Searching crystals that contain platinum for a target band gap

For 15 crystals that contain platinum, the question is which one has a band gap of 1.4 eV, give or take 0.1 eV. The band gap of each candidate is calculated in turn with HSE06@PBE in GPAW. Before these calculations, the crystal structures had been relaxed with PBE.

For each candidate, the table gives the mean atomic mass, which is known beforehand.

```
candidate	mean atomic mass (u)
Rb4PdPtF12 (R-3m)	48.41
Zr2Pt2SiGe (R3m)	112.22
CsKPtC2 (P3m1)	78.22
Rb2PtBr6 (Fm-3m)	93.94
PtSnSe4 (Imma)	104.95
NaLiPtH4 (I-4m2)	32.72
K2PtF6 (P-3m1)	43.03
PdPtF8 (C2)	45.35
Li2Pt4BiAsO8 (P4mm)	75.38
Sr3MgPtO6 (R-3c)	52.57
BaPt2Se3 (P4_12_12)	127.40
Rb4PdPtC4 (C2/m)	69.14
Li2PtH4 (I4/mmm)	30.43
Na2PtO6 (R-3)	37.45
Sr3ZnPtO6 (R-3c)	56.30
```

Earlier results for crystals that contain platinum show that those with a higher mean atomic mass mostly have a smaller band gap. This guides the choice of candidates.

Starting with PdPtF8, the calculation gives 2.3 eV. The result exceeds the target. Moving to a higher mean atomic mass, the next candidate is Rb4PdPtC4 (69.14 u), which gives 2.2 eV. With the result too high, Rb2PtBr6 follows, having a higher mean atomic mass of 93.94 u. It gives 2.3 eV. The result for Rb2PtBr6 moved away from the target, against the rule of thumb, so mean atomic mass is not all that counts. The search goes on. Since the value is above the target, a candidate with a higher mean atomic mass is chosen: Zr2Pt2SiGe, at 112.22 u. Its result is 1.4 eV. That makes it the crystal sought, and the search stops after four runs.